The objective is to find, among 13 point defects in crystals that contain tellurium, a crystal whose change in volume per atom is 1.60 % within 0.10 %. Each candidate is calculated separately with PBE in VASP 6.6.1.

For each candidate, the distance to the site's neighbours is already known from previous calculations and is listed below.

| candidate | crystal structure | defect | mean distance to neighbours (Å) |
|---|---|---|---|
| Cd3Hg2Te5 | R3m | As-doped, cell of 30 atoms | 2.62 |
| Ni3TeO6 | R3 | Fe-doped, cell of 40 atoms | 2.09 |
| Sn3Te2S | P-3m1 | Bi-doped, cell of 24 atoms | 3.20 |
| GeSb4Te4 | P-3m1 | Bi-doped, cell of 36 atoms | 3.16 |
| CoTe2 | Pnnm | Cu-doped, cell of 24 atoms | 2.70 |
| Mg2Cd2Te3Se | Amm2 | Bi-doped, cell of 32 atoms | 2.91 |
| Zn5HgTeS5 | P3m1 | Li-doped, cell of 36 atoms | 2.43 |
| WTeO6 | R-3 | Mo-doped, +1% biaxial strain in the (0001) plane, cell of 32 atoms | 1.91 |
| MgTe | wurtzite | Cu-doped, cell of 36 atoms | 2.64 |
| MgZn2HgTe4 | P-4m2 | V-doped, cell of 32 atoms | 2.70 |
| GeSn2Te2S | P3m1 | Sb-doped, cell of 24 atoms | 3.03 |
| Mg2ZnCd3Te6 | C222 | Ga-doped, cell of 24 atoms | 2.83 |
| HgTe | P3_221 | Ga-doped, cell of 24 atoms | 2.68 |

Among point defects in crystals that contain tellurium, a larger distance to the site's neighbours has in earlier results mostly gone with a larger change in volume per atom. The choice of candidates is guided accordingly.

Starting with Mo-doped WTeO6, the calculation yields a change in volume per atom of −0.06 %. The result lies below the target, so Li-doped Zn5HgTeS5 is taken next because of its larger distance to the site's neighbours of 2.43 Å. It gives −0.52 %. Against the expected tendency, Li-doped Zn5HgTeS5 gives a result further from the target. The distance to the site's neighbours evidently does not determine the outcome on its own, and the search proceeds. To raise the result, the next crystal has a larger distance to the site's neighbours: Sb-doped GeSn2Te2S, at 3.03 Å. Its calculation gives 1.60 %. The crystal sought has thus been found after three runs.